Of 14 crystals that contain oxygen, we looked for one with a volume per atom of 27.048 Å³ to within 0.200 Å³, calculating the volume per atom with MACE-MPA-0 in MACE 0.3.16 for one candidate at a time. Each candidate's mean atomic mass, known beforehand, is listed here.

```
candidate           mean atomic mass (u)
Ba2NiWO6 (Fm-3m)                   61.32
Zn2GaAgO4 (P2/m)                   46.54
Zn3CoO4 (Pm)                       39.88
Al3In2CuO8 (Cm)                    35.87
ZrSi2GeO8 (P2/m)                   29.00
Ti2AlAuO6 (P4/mmm)                 41.57
TiMn2SnO6 (R3)                     37.24
BaSnPb2O6 (P4/mmm)                 76.64
Ba2TaSbO6 (R-3)                    67.34
BaSrZr2O6 (Fm-3m)                  50.34
LaInTeO (R3m)                      99.33
Hf2SnO6 (P-3m1)                    63.52
LuTaO4 (I4_1/amd)                  69.99
MgAlIn3CdO8 (R3m)                  45.44
```

We relied on a trend seen earlier for crystals that contain oxygen, where those with a higher mean atomic mass mostly also had a larger volume per atom. The search began with Zn3CoO4, at 12.381 Å³. The result was below the target, so LaInTeO came next, at a higher mean atomic mass of 99.33 u. It gave 27.045 Å³. This was the crystal the search had been looking for, found after two runs.